## Searching crystals of four elements for a given volume per atom

We want to find, among 10 crystals of four elements, a crystal with a volume per atom of 9.770 Å³, allowing 0.700 Å³ either way. The volume per atom is calculated one candidate after another with SevenNet-0 in SevenNet.

For each candidate we already know the mean atomic mass, as shown in the following table.

\begin{tabular}{lrr}
\hline
candidate & structure & mean atomic mass (u) \\
\hline
MnZnNiRh & Pmmm & 70 \\
CaSc2HfO6 & P4/mmm & 40 \\
BaHf2SnO6 & P4/mmm & 71 \\
Zr2Hf2NbN5 & C2/m & 70 \\
MgCd4HgS6 & Cm & 72 \\
KBa4Bi3O & I4/mcm & 137 \\
CaHfAl2O6 & Pmma & 37 \\
Ga2In2SiO8 & C2/m & 40 \\
Sr2ZrVS6 & P-3m1 & 51 \\
GeSn2Te2Se & P3m1 & 107 \\
\hline
\end{tabular}

Earlier results for crystals of four elements show that those with a higher mean atomic mass mostly have a larger volume per atom, and we use this to guide the choice among the candidates.

The search opens with Ga2In2SiO8, whose volume per atom is 12.497 Å³. The value lies above the target, so the next candidate should have a lower mean atomic mass. We take CaHfAl2O6, with 37 u, and obtain 10.068 Å³. We have therefore found the crystal we were looking for, after two runs in total.